Calculations with PBEsol in the unnamed code tell us at which share of In replaced by Ga the maximum zone-centre vibration frequency of ScInN2 (R-3m) equals 580.77 cm⁻¹ within 3.00 cm⁻¹. Only the settings 0, 33.3, 66.7 and 100 % are available for a run, and the search stays within them.

The first run, at 33.3 %, gives 610.42 cm⁻¹. This is too high, and a single run does not show which way to go. A second run at 0 % gives 581.14 cm⁻¹. The result falls within the tolerance, which completes the search.